The question here is which of 13 crystals of space group R3m has a volume per atom of 15.3 Å³, within 0.7 Å³, with the volume per atom calculated for one candidate at a time at the PBE level in VASP 6.6.1.

The mean atomic mass of every candidate is already known and is listed in the following table.

```
candidate,mean atomic mass (u)
CoO,37
Be4TeSe3,50
SnBrCl3,61
Be2Se3,51
Pr4Hg,153
KSi2,32
Na3AlO3,21
NaF,21
BiO,112
Li5B4,9
GaInO,67
LuF4,50
GeSe,76
```

Since earlier results for crystals of space group R3m show that those with a higher mean atomic mass mostly have a larger volume per atom, the mean atomic mass of each candidate offered a guide to where its volume per atom would lie. The first calculation, for KSi2, returns 26.6 Å³. The value lies above the target, which points to a candidate whose mean atomic mass is lower. For Li5B4, with 9 u, the result is 12.0 Å³. As the result falls short of the target, the search turns to a crystal with a higher mean atomic mass, namely Na3AlO3 (21 u), and obtains 15.4 Å³. The crystal thus satisfies the requirement, and the search concluded after three runs.